Problem: which of 12 crystals of three elements has a band gap of 1.78 eV, within 0.20 eV? The band gap is calculated with r2SCAN+D3(BJ) in GPAW, one candidate at a time. All structures come from an earlier relaxation with HSE06, a different method.

Known in advance is the mean atomic mass of every candidate:

| candidate | structure | mean atomic mass (u) |
|---|---|---|
| CaSiO3 | cubic perovskite | 23 |
| CdGeP2 | I-42d | 62 |
| AlAuS2 | I-42d | 72 |
| Ge2Bi2O7 | Fd-3m | 61 |
| SbNO | I2_12_12_1 | 51 |
| PNO | I2_12_12_1 | 20 |
| SrCaO2 | R-3m | 40 |
| AgGaS2 | P3m1 | 60 |
| CaGeO3 | cubic perovskite | 32 |
| AsNO | I2_12_12_1 | 35 |
| AlAgS2 | I-42d | 50 |
| AlAgS2 | P3m1 | 50 |

Among crystals of three elements, a higher mean atomic mass has mostly gone with a smaller band gap in earlier results, so the search uses this as a guide.

The search begins with PNO, which gives 5.87 eV.

Since the value is too high, the search moves to a higher mean atomic mass. The choice is CdGeP2 (62 u), which gives 1.23 eV.

A straight line through the last two results puts the target at a mean atomic mass of about 57 u. Of the crystals left, AgGaS2 comes nearest (60 u) and gives 1.25 eV.

Since the value is too low, the search moves to a lower mean atomic mass. The choice is SbNO (51 u), which gives 1.71 eV.

That matches the target of 1.78 eV, and the search stops after four runs.